## Searching films with (0001) faces that contain ruthenium for a target density of states near the Fermi level

The aim is to find, among 9 films with (0001) faces that contain ruthenium, one with a density of states near the Fermi level of 1.35 states/eV per atom (tolerance 0.02 states/eV per atom). Each candidate is calculated in turn with PBEsol in Quantum ESPRESSO.

Earlier calculations give the mean nearest-neighbour distance of each candidate:

```
candidate       crystal structure                     film  mean nearest-neighbour distance (Å)
IrRu2(0001)             CdI2 type                   13.2 Å                               2.6354
TaNb2Ru9(0001)              P-3m1                    6.7 Å                               2.6488
Rh3Ru2(0001)                    –  11 Å, Ru at the surface                               2.6113
PdRu2(0001)                     –  13 Å, Pd at the surface                               2.6211
IrRu(0001)                      –   8 Å, Ir at the surface                               2.6131
Ru(0001)                      hcp                    4.2 Å                               2.5096
FeRu(0001)                      –   8 Å, Fe at the surface                               2.5369
PtRu2(0001)                     –  13 Å, Pt at the surface                               2.6216
CoRu(0001)                      –   8 Å, Co at the surface                               2.5000
```

Earlier results show that, for films with (0001) faces that contain ruthenium, the density of states near the Fermi level is mostly lower when the mean nearest-neighbour distance is larger. This guides which candidate comes next. Starting with IrRu(0001), the density of states near the Fermi level comes out as 0.90 states/eV per atom. Too low. Next is CoRu(0001), with the smaller mean nearest-neighbour distance of 2.5000 Å, giving 1.36 states/eV per atom. At 1.36 states/eV per atom, CoRu(0001) satisfies the target of 1.35 states/eV per atom after two runs.